The goal is a Debye temperature of 80.7 K, with a tolerance of 10.0 K. We go through 11 crystals of two elements one at a time and calculate the Debye temperature with PBEsol in VASP. The table below collects the mean nearest-neighbour distance of the candidates from earlier calculations.

```
candidate            mean nearest-neighbour distance (Å)
VMo3 (Fm-3m)                                       2.674
In2Cd (C2/m)                                       3.137
V2O3 (R-3m)                                        1.761
AlRh (NiAs type)                                   2.559
CaIr2 (cubic Laves)                                2.801
Si3Ge (Cmcm)                                       2.360
V2Ga (I4/mmm)                                      2.553
Pd3Ir (Cu3Au type)                                 2.727
IrO2 (Pa-3)                                        1.996
AlP (zinc blende)                                  2.369
Al2Se3 (R-3c)                                      2.517
```

The choice follows a trend in earlier results for crystals of two elements: where the mean nearest-neighbour distance is larger, the Debye temperature is mostly lower.

1. For the first candidate, V2Ga, the calculation yields a Debye temperature of 504.8 K.
2. Since the value is too high, the next choice is In2Cd, with a larger mean nearest-neighbour distance of 3.137 Å. The calculation returns 85.0 K.

This crystal is the one the search looks for, so the search ends here.